# A crystal with a chosen minimum direct gap among crystals of space group I-4

The question is which of 14 crystals of space group I-4 has a minimum direct gap of 2.84 eV, to within 0.10 eV. We answer it with PBEsol calculations in VASP, one candidate at a time. We list the known mean atomic mass of all candidates below.

| candidate | mean atomic mass (u) |
|---|---|
| GaCu2BiSe4 | 90.2 |
| MgCu2GeSe4 | 67.5 |
| CaCdMo2O8 | 39.4 |
| CaIn2Te4 | 111.4 |
| BaCaW2O8 | 56.1 |
| ZrHfTi2O8 | 41.1 |
| LiSiBS4 | 24.9 |
| ZrSi4C5 | 26.4 |
| CaMgW2S8 | 57.4 |
| ZnIn2Te4 | 115.1 |
| Al2HgS4 | 54.7 |
| MgHg4S5 | 98.7 |
| Al5AsP4 | 33.4 |
| MgZnSi2Sb4 | 79.1 |

For crystals of space group I-4, earlier results link a higher mean atomic mass to a smaller minimum direct gap in most cases, which directs the search.

The first candidate, MgHg4S5, gives 0.18 eV. Being below the target, this points to a crystal with a lower mean atomic mass, and Al5AsP4, at 33.4 u, yields 1.81 eV. Since the result is too low, the next candidate has a lower mean atomic mass. For LiSiBS4 (24.9 u), we obtain 2.91 eV. This crystal meets the requirement, and no further candidates need checking.